We sought the strain along [100] under uniaxial stress at which the volume per atom of Hf2TiAlC4 (Pmmm) reaches 11.246 Å³, within 0.006 Å³, using PET-OMAD-S calculations in UPET. The calculations are limited to -0.5, 0, +0.5 and +1 %.

The starting point was 0 %, which gave 11.229 Å³.
So far the result is too low. It is known that stretching a crystal usually gives it more volume. The search therefore moves to +0.5 %. There the value is 11.259 Å³.
The search ends without a suitable setting. The neighbouring settings 0 % and +0.5 % bracket the target of 11.246 Å³. Both results lie outside the tolerance. The nearer result is 11.259 Å³, obtained at +0.5 %. Linear interpolation places the target at about +0.28 %.